Strain along [100] under uniaxial stress needed to reach a target volume per atom in BaSrZr2O6 (P4/mmm)

For BaSrZr2O6 (P4/mmm), the question is which strain along [100] under uniaxial stress gives a volume per atom of 14.50 Å³, within 0.01 Å³. Calculations with rigid-ion Morse, run in LAMMPS, are used to answer it. Keep in mind that runs exist only for -0.8, 0, +0.8 and +1.6 %, so the answer must be one of these settings.

We begin at 0 %, where the calculation gives 14.58 Å³.

Because stretching a crystal usually gives it more volume, a result that is too high tells us which side to search on. The next run uses -0.8 % and gives 14.50 Å³. This is within the tolerance, so the search ends here.